### Search over biaxial strain in the (10-10) plane for a target volume per atom of NbN (WC type)

For NbN (WC type), the biaxial strain in the (10-10) plane is varied until the volume per atom comes to 10.91 Å³ within 0.02 Å³. Method: PBE, program: CP2K. The available settings are limited to -2.4, -1.6, -0.8 and 0 %.

At 0 %, 11.07 Å³ is obtained.

The value so far is too high. Since stretching a crystal usually gives it more volume, the next setting was taken on the side this indicates: −1.6 %, which gave 10.83 Å³.

The last two runs, joined by a straight line, put the target near −1.07 %. At −0.8 %, the nearest available setting, 10.95 Å³ is obtained.

No available setting reaches 10.91 Å³ within the tolerance. The target falls between the results at −1.6 % and −0.8 %, two neighbouring settings. Of these, −0.8 % is closer, with 10.95 Å³. A linear estimate between the two results places the target at about −1.07 %.